## Effective electron mass of ZrTiN2O (Cm) as a function of pressure

The question here is at which pressure the effective electron mass of ZrTiN2O (Cm) reaches 1.12 mₑ, within 0.01 mₑ. We answer it with calculations using PBE in CP2K. The atomic positions and cell shapes were taken from a prior relaxation with PBEsol. Calculations are available only at the following settings: 0, 5, 10 and 20 GPa.

At 0 GPa, the first run gives 1.18 mₑ. The first run was made at an extreme setting, and the result was above the target. Only one side of the range is left to try. With 5 GPa the value is 1.15 mₑ. From a linear estimate based on the last two runs, the target should lie at about 10.0 GPa. Running at 10 GPa, the closest available setting, gives 1.14 mₑ. A linear estimate from the last two runs puts the target near 20.0 GPa. We use the closest available setting, 20 GPa, and get 1.09 mₑ. The closest result is 1.14 mₑ, obtained with 10 GPa. That setting and its neighbour form the pair 10 GPa and 20 GPa, whose results bracket 1.12 mₑ without either falling within the tolerance. A straight line between them meets the target at approximately 14.0 GPa.

All runs mentioned above appear in the table below, listed in the order in which they were made.

\begin{tabular}{lr}
\hline
pressure (GPa) & electron mass (mₑ) \\
\hline
0 & 1.18 \\
5 & 1.15 \\
10 & 1.14 \\
20 & 1.09 \\
\hline
\end{tabular}